This search sought the biaxial strain in the (100) plane giving Ge2N2O (Imm2) a volume per atom of 14.334 Å³, within 0.040 Å³. All runs used PBEsol with VASP. Runs were possible only at -1, 0, +1 and +2 %.

At 0 %, the first run gave 13.827 Å³.
It is known that stretching a crystal usually gives it more volume. Because the current value was too low, +2 % was chosen next. It gave 14.347 Å³.
The tolerance was met at this point, and the search for 14.334 Å³ was complete.